# Selecting by effective hole mass from a set of crystals of three elements

Which of 13 crystals of three elements has an effective hole mass of 4.0 mₑ, within 0.1 mₑ? The effective hole mass is calculated with PW91 in VASP 6.6.1, one candidate at a time. The structures were not relaxed with the same method: that step was done earlier with PBE. The table below lists the minimum direct gap for each candidate, taken from earlier calculations.

```json
[
  {"candidate": "Ag3SbS3 (R3c)", "minimum direct gap (eV)": 1.53},
  {"candidate": "Si4SnC5 (R3m)", "minimum direct gap (eV)": 2.59},
  {"candidate": "NaBiTe2 (P3m1)", "minimum direct gap (eV)": 1.11},
  {"candidate": "Ga2CS (R3m)", "minimum direct gap (eV)": 0.96},
  {"candidate": "Al3InO6 (Cm)", "minimum direct gap (eV)": 3.34},
  {"candidate": "SnSiO4 (Cmmm)", "minimum direct gap (eV)": 1.85},
  {"candidate": "CaSnO2 (R3m)", "minimum direct gap (eV)": 2.37},
  {"candidate": "SrSnO2 (R3m)", "minimum direct gap (eV)": 2.45},
  {"candidate": "CaSO4 (Pmn2_1)", "minimum direct gap (eV)": 5.95},
  {"candidate": "CdHg5S6 (C2)", "minimum direct gap (eV)": 1.29},
  {"candidate": "AlCuS2 (I-42d)", "minimum direct gap (eV)": 1.65},
  {"candidate": "ZrSiO4 (Cmmm)", "minimum direct gap (eV)": 1.41},
  {"candidate": "Cd2P2O7 (C2/m)", "minimum direct gap (eV)": 3.39}
]
```

Among crystals of three elements, a larger minimum direct gap mostly goes with a larger effective hole mass, according to earlier results. This helps us choose the next candidate.

Our first choice is ZrSiO4, which gives 1.8 mₑ. The result is below the target. The next candidate should have a larger minimum direct gap, so we take Cd2P2O7 (3.39 eV) and obtain 1.6 mₑ. The value for Cd2P2O7 is further from the target than before. This shows that the minimum direct gap alone does not fix the result, and the search continues. Since the value is too low, we look for a larger minimum direct gap. CaSO4, at 5.95 eV, gives 3.9 mₑ. That matches the target of 4.0 mₑ, and the search is complete.